The question is which of the 10 crystals of space group P-6m2 that contain phosphorus reaches a volume per atom of 16.86 Å³ within 0.80 Å³. Each candidate gets its own calculation with optB88-vdW in SIESTA. The mean atomic mass of each candidate is listed below. These values are already known.

| candidate | mean atomic mass (u) |
|---|---|
| Ni2GeP | 55.25 |
| B2PN | 16.65 |
| La2BeP2Te | 79.40 |
| CrPI | 69.96 |
| BeSiP2 | 24.76 |
| Co2GeP | 55.37 |
| Sc2TlP3 | 64.54 |
| Ga2PN | 46.11 |
| La2MgP2Te | 81.95 |
| Fe2GeP | 53.82 |

Among crystals of space group P-6m2 that contain phosphorus, those with a higher mean atomic mass mostly have a larger volume per atom. Earlier results show this. The search uses it. The search starts with CrPI, whose volume per atom is 25.63 Å³. This is above the target. A candidate with a lower mean atomic mass is needed, and Ga2PN (46.11 u) is chosen. It gives 20.75 Å³. The linear estimate from the last two results is a mean atomic mass of about 27.10 u. Among the remaining candidates, BeSiP2 is nearest, with 24.76 u. The result is 17.09 Å³. This crystal is the one sought. No further candidates need checking.